# A target Fermi velocity among crystals that contain copper

The task is to find which of 9 crystals that contain copper has a Fermi velocity of 3.86 ×10⁵ m/s, within 0.20 ×10⁵ m/s. The Fermi velocity is calculated for one candidate at a time, with PBE in VASP 6.6.1. We begin from the mean nearest-neighbour distances obtained in earlier calculations, shown for each candidate in the table that follows.

| candidate | mean nearest-neighbour distance (Å) |
|---|---|
| TiTaCu2 (Pmmm) | 2.7183 |
| NbNiCu2 (F-43m) | 2.5805 |
| CoCu (I4_1/amd) | 2.5135 |
| NiCuPdSn (F-43m) | 2.6775 |
| Cu2AgIr (P2/m) | 2.6785 |
| CuPdSn2 (P-3m1) | 2.7106 |
| AlCuRu (I4mm) | 2.5601 |
| Ni3Cu (R-3m) | 2.4853 |
| InCuO2 (P3m1) | 2.0888 |

Within crystals that contain copper, those with a larger mean nearest-neighbour distance have in earlier results mostly shown a higher Fermi velocity, so the mean nearest-neighbour distance serves as a guide when choosing among the candidates. We start with InCuO2 and obtain a Fermi velocity of 1.87 ×10⁵ m/s. The value is too low. A larger mean nearest-neighbour distance should help, so we take Ni3Cu, whose mean nearest-neighbour distance is 2.4853 Å, and obtain 2.43 ×10⁵ m/s. That is too low, so the next candidate should have a larger mean nearest-neighbour distance: NbNiCu2, with 2.5805 Å, which gives 2.49 ×10⁵ m/s. Since the result is below the target, we turn to a crystal with a larger mean nearest-neighbour distance, namely Cu2AgIr (2.6785 Å). It gives 3.77 ×10⁵ m/s. This crystal satisfies the target of 3.86 ×10⁵ m/s, which ends the search.